**The strain along [100] under uniaxial stress at which NbAlRu2 (P4/mmm) reaches a desired Fermi velocity**

To find where the Fermi velocity of NbAlRu2 (P4/mmm) comes to 4.44 ×10⁵ m/s, within 0.02 ×10⁵ m/s, we vary the strain along [100] under uniaxial stress and calculate each setting with PBE in CP2K. Only the settings -1.2, 0, +1.2 and +2.4 % are available for calculation.

The search opens at 0 % with a result of 4.40 ×10⁵ m/s.

Too low. To find the direction, we add a run at -1.2 % and obtain 4.45 ×10⁵ m/s.

The value falls inside the tolerance around the target, which ends the search after two runs.

Exactly 4.44 ×10⁵ m/s would come, by interpolation between the runs, at about -0.96 %.